Screening crystals that contain indium for a target shear modulus

This search covers 12 crystals that contain indium. The target shear modulus is 18.4 GPa, with a tolerance of 2.0 GPa. One candidate at a time is calculated with MACE-MPA-0, using MACE.

For each candidate, earlier calculations provide the formation energy. The table collects these values.

| candidate | structure | formation energy (eV/atom) |
|---|---|---|
| Sc2GaInO6 | R-3 | −2.728 |
| YScIn2O6 | P-3m1 | −2.621 |
| ZnAl3In | P-1 | 0.108 |
| Nb6InSn | Pm-3 | −0.102 |
| In4Sb3P | Pmm2 | −0.128 |
| InCuAg2 | Pmm2 | 0.066 |
| AlGa2InCu2O8 | Pm | −1.669 |
| Ti4AlInO2 | P-6m2 | −1.441 |
| Ga7InAs3P5 | Cm | −0.374 |
| In6Sb2P3N | P3m1 | 0.004 |
| GaIn2B2Sb5 | Imm2 | 0.193 |
| In4CuPd | I422 | −0.210 |

Earlier results for crystals that contain indium show a pattern. Those with a higher formation energy mostly have a lower shear modulus. This guides our choice among them.

The search begins with Ti4AlInO2, which gives 69.9 GPa. This result is too high. A crystal with a higher formation energy is tried next. That is GaIn2B2Sb5, with a formation energy of 0.193 eV/atom. It gives 20.1 GPa. This value is close enough to 18.4 GPa. The search is complete after two runs.